Our goal is a crystal with a maximum zone-centre phonon frequency without LO shift of 212 cm⁻¹, within 20 cm⁻¹, chosen from 12 crystals that contain gallium. The calculations use PBE in the unnamed code, and we run them for one candidate at a time.

For each candidate, the volume per atom is already known from earlier calculations. The table that follows lists them.

| candidate | volume per atom (Å³) |
|---|---|
| AlGaIn5N7 (R3m) | 14.65 |
| Mn3Ga2InNi6 (P-3m1) | 12.79 |
| GaIn4As5 (I-4m2) | 28.39 |
| GaAlSb2 (Pmn2_1) | 30.06 |
| AlGaWO6 (P-42_1m) | 10.32 |
| BaCaGa4 (Pmmm) | 26.69 |
| Ga3InSb2As2 (P3m1) | 28.38 |
| YAlGaN3 (P3m1) | 10.98 |
| GaInSbAs (R3m) | 30.07 |
| GaB2Sb2As (P3m1) | 20.19 |
| YSc3GaN5 (R3m) | 11.77 |
| AlGaO3 (R3c) | 9.37 |

Among crystals that contain gallium, a larger volume per atom mostly goes together with a lower maximum zone-centre phonon frequency without LO shift, as earlier results show. This gives us a useful hint for choosing the next candidate.

We begin the search with GaB2Sb2As. The result is 598 cm⁻¹.

The result is above the target. Moving to a larger volume per atom leads to GaAlSb2, whose volume per atom is 30.06 Å³. The calculation gives 313 cm⁻¹.

To bring the value down, a crystal with a larger volume per atom is needed. GaInSbAs, with a volume per atom of 30.07 Å³, gives 207 cm⁻¹.

We can stop here: this crystal meets the target of 212 cm⁻¹.